## Which strain along [010] under uniaxial stress gives SiGeO4 (Cmmm) the minimum direct gap we want

For SiGeO4 (Cmmm), I look for the strain along [010] under uniaxial stress at which the minimum direct gap comes to 3.268 eV, within 0.020 eV, using LDA in Quantum ESPRESSO. The available runs cover 0, +1, +2 and +3 %, with nothing in between.

I start at 0 % and get 3.409 eV. The first run was made at an extreme of the available settings, and the value obtained was too high. Only the settings on one side therefore remain, and +2 % is taken next. It gives 3.217 eV.

From the last two runs, a linear estimate gives about +1.5 %. The nearest available setting is +1 %, and there I get 3.312 eV. Although 3.268 eV falls between the results for the neighbouring settings +1 % and +2 %, neither of them comes within the tolerance, so the search ends without a match. Of the two, +1 % comes closest with 3.312 eV, and interpolating linearly between them puts the target near +1.5 %.